We want to know at which pressure the lattice parameter a of ScGa3N4 (P-6m2) comes to 3.474 Å, allowing 0.001 Å either way. PBE calculations in VASP will tell us. The available runs cover 0, 1.5, 3, 4.5 and 6 GPa, and no other settings.

Our first run is at 0 GPa. The result is 3.481 Å. The current value is too high. We know that pressure usually shortens the lattice parameters. That points to 1.5 GPa as the next setting, and it gives 3.474 Å. We are within the tolerance now, so the search stops here after two runs.